## The Young's modulus of crystals with the zinc-blende structure and the search for a match

There are 10 crystals with the zinc-blende structure to choose from. We want one with a Young's modulus of 90.9 GPa, give or take 20.0 GPa. Each candidate is calculated in turn with r2SCAN in GPAW. Earlier calculations give the mean nearest-neighbour distance of each candidate. The table lists them.

```
candidate  mean nearest-neighbour distance (Å)
BeTe                                    2.4483
GeC                                     1.9803
SnC                                     2.1816
GeSn                                    2.6497
AlP                                     2.3733
TiC                                     2.0437
BN                                      1.5627
CdO                                     2.1965
SiC                                     1.8895
ZnO                                     1.9692
```

Among crystals with the zinc-blende structure, a larger mean nearest-neighbour distance mostly goes with a lower Young's modulus, according to earlier results. The search uses this to pick the next candidate.

1. The search begins with TiC. The calculation gives 127.6 GPa.
2. To bring the value down, we need a larger mean nearest-neighbour distance. SnC has 2.1816 Å and gives 229.9 GPa.
3. Against expectation, SnC moved the value away from the target. The mean nearest-neighbour distance is only part of the story. We keep looking. To bring the value down, we need a larger mean nearest-neighbour distance. AlP has 2.3733 Å and gives 130.1 GPa.
4. Fitting a straight line to the last two results gives a mean nearest-neighbour distance of about 2.4486 Å. So BeTe is next, at 2.4483 Å. Its result is 103.6 GPa.

So the search has found its crystal. It took four runs.